Which pressure gives ZrAgTeSe (R3m) a density of 7.561 g/cm³, to a tolerance of 0.040 g/cm³? Runs with PET-OMAD-S in UPET settle the question. Calculations are available at the following settings only: 0, 2, 4, 6 and 8 GPa.

At 0 GPa, the starting point, the result is 7.355 g/cm³. The last value was too low, and pressure raises the density. Accordingly, 4 GPa is tried next and yields 7.767 g/cm³. Linear estimation from the last two runs suggests 2.0 GPa. Taking the nearest available setting, 2 GPa, one obtains 7.572 g/cm³. This falls within the tolerance of the target, so the search ends.